Looking through crystals of space group Imma for the right volume per atom

Which of 15 crystals of space group Imma has a volume per atom of 13.5 Å³, to within 0.4 Å³? We calculate the volume per atom for one candidate at a time, using r2SCAN+rVV10 in the unnamed plane-wave code. For every candidate we already know the mean atomic mass, as shown in the following table.

```
candidate  mean atomic mass (u)
LiWBiO6                    55.1
ZnAlInO4                   38.7
ScZnAlO4                   28.8
Al3O4                      20.7
Ge2SnN4                    45.7
ZnAlGaO4                   32.3
LiMoBiO6                   45.3
MgZrO3                     32.7
BaHfTi2O7                  47.6
LaYI2O2                    85.6
LaLuZr2O7                  55.3
CrAlCdS4                   45.7
RbVCrO6                    31.6
MgAlGaO4                   26.4
SrZrO3                     45.4
```

A helpful pattern from earlier results on crystals of space group Imma is that a higher mean atomic mass usually comes with a larger volume per atom. We follow it when choosing. Our first calculation is for BaHfTi2O7, and it gives 12.2 Å³. Too low. Following the rule of thumb, we move to a higher mean atomic mass and try LaLuZr2O7 (55.3 u), which gives 13.5 Å³. This is within the tolerance, so this crystal is the one we were looking for.